# Crystals of space group Cm: selection by minimum direct gap

Which of 13 crystals of space group Cm has a minimum direct gap of 4.034 eV, within 0.100 eV? To answer this, the minimum direct gap is calculated for one candidate at a time with PBEsol in the unnamed plane-wave code.

For each candidate, the formation energy is known from earlier calculations and is given here.

```
candidate	formation energy (eV/atom)
Pb2Bi2Te5	-0.22
Mg5ZnO6	-2.49
MgHgS2	-0.81
MgZn4Cd3O8	-1.43
BaSrTi2O6	-3.24
Sc2AlInN4	-1.22
Ga3InN4	-0.39
Y3AlO6	-3.31
Sc2SiSnO7	-2.83
Al3GaO6	-2.76
CdCu2SiSeS3	-0.50
Al5BP6	-0.47
YSc2GaSiO8	-2.92
```

Earlier results for crystals of space group Cm show that those with a higher formation energy mostly have a smaller minimum direct gap, and this guides the choice.

As a starting point, Al5BP6 is calculated, giving a minimum direct gap of 1.393 eV. A lower formation energy is needed after this low result, and Al3GaO6, at -2.76 eV/atom, is calculated next, giving 4.072 eV. The result matches the target of 4.034 eV within the tolerance, so this is the crystal that was looked for.